Searching among crystals of four elements for a target transverse speed of sound

The task is to find, among 15 crystals of four elements, a crystal whose transverse speed of sound is 3.79 km/s to within 0.10 km/s. Candidates are computed one by one with PBEsol in VASP 6.6.1.

The mean nearest-neighbour distance of each candidate is known from earlier calculations and is listed below.

| candidate | mean nearest-neighbour distance (Å) |
|---|---|
| Al2GaAsN2 (I-4m2) | 2.0304 |
| Al2In2Sb3As (Pmm2) | 2.6504 |
| HfSi2SnO8 (Cmmm) | 1.8424 |
| AlGa2InO6 (R3) | 1.9323 |
| LiSnBO4 (I-4) | 1.6186 |
| MgZn2TeSe2 (P3m1) | 2.4879 |
| Al2InSbP2 (Cm) | 2.4413 |
| ZnHgTeSe (Pmm2) | 2.5700 |
| GeSnSeS (R3m) | 2.7288 |
| ZnAlAsS (R3m) | 2.3562 |
| Al3InSbAs3 (Cm) | 2.5030 |
| NbCu3Se3S (R3m) | 2.3527 |
| Al4GaInP6 (C222) | 2.3785 |
| Li2LuYF8 (I-4) | 1.9460 |
| Al3In2BN6 (P1) | 1.8077 |

We choose with a rule drawn from earlier results for crystals of four elements: a larger mean nearest-neighbour distance mostly means a lower transverse speed of sound.

We calculate ZnHgTeSe first and obtain 1.62 km/s. That is too low, so next we take a crystal with a smaller mean nearest-neighbour distance: Al3In2BN6, whose mean nearest-neighbour distance is 1.8077 Å. It gives 4.59 km/s. Fitting a straight line to the last two results gives a mean nearest-neighbour distance of about 2.0130 Å for the target. The best match left is Al2GaAsN2, with 2.0304 Å, and it gives 3.55 km/s. A linear estimate based on the last two results suggests a mean nearest-neighbour distance of about 1.9790 Å. We therefore calculate Li2LuYF8, whose mean nearest-neighbour distance of 1.9460 Å is the nearest remaining, and find 2.55 km/s. The result for Li2LuYF8 runs against the guide and away from the target, which shows that the mean nearest-neighbour distance alone does not settle the matter. The search continues. To bring the value up, we pick HfSi2SnO8, whose mean nearest-neighbour distance of 1.8424 Å is smaller. This yields 4.46 km/s. The linear estimate from the last two results places the target near a mean nearest-neighbour distance of 1.8787 Å. The closest remaining candidate is AlGa2InO6, at 1.9323 Å, which yields 3.88 km/s. This result is within the tolerance of the target value, so the search stops, having needed six runs.